Finding the pressure that gives MgAu2F12 (P-4m2) a target volume per atom

This workflow searches for the pressure that brings the volume per atom of MgAu2F12 (P-4m2) to 14.69 Å³ (tolerance 0.05 Å³). Each run is a rev-vdW-DF2 calculation in VASP. The permitted settings are fixed at 0, 0.5, 1, 1.5 and 2 GPa, and no other values can be requested.

The search begins with a run at 0 GPa. The result is 15.52 Å³. At this point the result is too high. It is known that pressure lowers the volume per atom, so the search moves to 1 GPa, obtaining 14.91 Å³. A straight line through the last two runs reaches the target at about 1.36 GPa. The nearest available setting is 1.5 GPa, which gives 14.68 Å³. With this value inside the tolerance, the workflow finishes.